Our question concerns ScH4NF4 (I4/mcm): for which pressure is its band gap equal to 8.358 eV, within a tolerance of 0.009 eV? We answer it by calculation, using VASP with HSE06. Before these calculations were made, the structures were relaxed with r2SCAN+D3(BJ). It should be kept in mind that runs are possible at 0, 2, 4 and 6 GPa and at no other settings.

Our starting point is 0 GPa, which gives 8.223 eV.

With the first run at an end of the range and its result too low, the remaining candidates lie on one side. 4 GPa is run next and gives 8.355 eV.

This lies within the tolerance, and we stop the search at this point.